### A target band gap among crystals that contain silicon

The target is a band gap of 3.2 eV, within 0.1 eV, and the candidates are 10 crystals that contain silicon. Calculations with PBE in VASP are run for one of them at a time. For the structures themselves we relied on a previous relaxation with PBEsol.

For every candidate we already have the mean atomic mass, and the table gives it.

| candidate | structure | mean atomic mass (u) |
|---|---|---|
| Si2Ge | P-3m1 | 42.93 |
| NiPdSiGe | Pm | 66.46 |
| Si4Ge | R3m | 36.99 |
| TiAlSi | Amm2 | 34.31 |
| Si2Ge | P3m1 | 42.93 |
| Co3Pd3Si2 | Pmmm | 69.03 |
| Si3SnO8 | P3m1 | 27.58 |
| LaYSi2O7 | C2 | 36.00 |
| SiGeSn2O8 | P1 | 38.84 |
| Ni2Pd2Ir4Si5Ge3 | Pm | 91.09 |

Earlier results for crystals that contain silicon show that those with a higher mean atomic mass mostly have a smaller band gap, and this guides the choice.

1. We start with SiGeSn2O8, which gives 2.6 eV.
2. Since the value is too low, we pick a candidate with a lower mean atomic mass. That is TiAlSi, at 34.31 u, which yields 0.0 eV.
3. The result for TiAlSi moved away from the target, against the rule of thumb, so the mean atomic mass is not all that counts. We continue with the search. We are below the target, so we move to a lower mean atomic mass and take Si3SnO8 (27.58 u). The result is 3.2 eV.

With this crystal the target of 3.2 eV is met, and the search ends after three runs.